Task: find the biaxial strain in the (0001) plane at which the density of ScInN2 (R-3m) reaches 6.78 g/cm³, within 0.02 g/cm³. Calculations use PBEsol in Quantum ESPRESSO 7.5. No settings other than -3.6, -2.4, -1.2 and 0 % can be run.

The initial calculation is made at -1.2 % and returns 6.71 g/cm³. The result so far is too low, and stretching a crystal usually lowers its density. On that basis the search continues with -3.6 %, which returns 6.95 g/cm³. The last two runs, joined by a straight line, point to roughly -1.9 %. Run at -2.4 %: 6.83 g/cm³. Neither -2.4 % nor -1.2 % gives a result within tolerance, although the target of 6.78 g/cm³ lies between them and no setting exists in between. The better of the two is -2.4 %, at 6.83 g/cm³. A linear estimate places the target at approximately -1.9 %.